For MgZnO2 (P-4m2), find the pressure that gives a band gap of 4.097 eV, to within 0.020 eV. You compute each setting with G0W0@PBE in VASP. The structures come from an earlier relaxation with PBEsol, not with the method used here. You can run the calculation only at 0, 4, 8 and 12 GPa.

At 0 GPa, the first calculation yields 3.757 eV. The first value is too low, and the setting behind it already lies at the edge of the range. The remaining candidates all lie on one side, and 8 GPa comes next. It yields 3.958 eV. Drawing a straight line through the last two results puts the target near 13.5 GPa. The run at 12 GPa, the nearest setting, gives 4.091 eV. With this result the search is complete.